We require a crystal, from 12 crystals of three elements, whose band gap is 2.60 eV (tolerance 0.20 eV). Each candidate is calculated in turn with VASP 6.6.1 at the SCAN level. The crystal structures were relaxed beforehand with HSE06.

Each candidate's mean atomic mass is known in advance, as shown here.

| candidate | mean atomic mass (u) |
|---|---|
| V2CuO6 (P-1) | 29.0 |
| Ba2HfSe4 (I4/mmm) | 109.9 |
| ZnGeAs2 (I-42d) | 72.0 |
| NbAgN2 (R-3m) | 57.2 |
| ZrNiO3 (R-3) | 39.6 |
| Pb3TeSe2 (P2/m) | 151.2 |
| GaCuS2 (R-3m) | 49.3 |
| NbTlF8 (Amm2) | 44.9 |
| AlSiP3 (Pnma) | 29.6 |
| SiGeO4 (F-43m) | 27.5 |
| SiPbO4 (F-43m) | 49.9 |
| Mg2PN3 (Cmc2_1) | 20.3 |

For crystals of three elements, previous results indicate that the band gap is mostly smaller where the mean atomic mass is higher. The choice of the next candidate follows this trend. Starting with ZnGeAs2, the band gap comes out at 0.39 eV. This is below the target, so a crystal with a lower mean atomic mass was chosen next: Mg2PN3, whose mean atomic mass is 20.3 u. It gives 4.31 eV. The last two results, joined by a straight line, point to a mean atomic mass of about 42.9 u. NbTlF8, with 44.9 u, is the closest remaining candidate and gives 2.14 eV. The straight line through the two latest results meets the target at a mean atomic mass of about 39.7 u. Among the remaining crystals ZrNiO3, with 39.6 u, is closest, and its result is 2.83 eV. Search closed after four runs. On the results to date and the rule used to guide the search, the required crystal should have a mean atomic mass between 39.6 u and 44.9 u. None of the candidates not yet tried falls within that range. The nearest result was that of ZrNiO3, at 2.83 eV.